The question here was which of the 10 crystals with the rock-salt structure reaches a shear modulus of 110.6 GPa to within 3.0 GPa. I used LDA in CP2K and calculated the candidates one after the other. The following table shows the mean nearest-neighbour distance of the candidates, as known from earlier calculations.

```
candidate  mean nearest-neighbour distance (Å)
MgO                                      2.097
ZrS                                      2.560
SnAs                                     2.833
LaS                                      2.894
ScTe                                     2.878
ScBi                                     2.937
InN                                      2.315
SnO                                      2.502
ScP                                      2.603
YS                                       2.701
```

I chose the next candidate based on earlier results for crystals with the rock-salt structure, where a larger mean nearest-neighbour distance usually comes with a lower shear modulus. The search started with YS, whose shear modulus turned out to be 52.1 GPa. To bring the result up, I went to InN, which has a smaller mean nearest-neighbour distance (2.315 Å). Its result was 109.8 GPa. This crystal matches the target of 110.6 GPa within the tolerance, which ended my search.